At which biaxial strain in the (0001) plane does the in-plane stress of Si3Sn (P3m1) come to 1.390 GPa? The tolerance is 0.300 GPa. Runs are done with PBE in VASP. The available settings are -1.6, -0.8, +0.8 and +1.6 %. No others can be run.

At +1.6 %, the first calculation gives 2.385 GPa. Current value: too high. Since more stretching needs more tensile stress, the search moves toward +0.8 %. The run at +0.8 % gives 1.237 GPa. This lies within the tolerance. The search ends.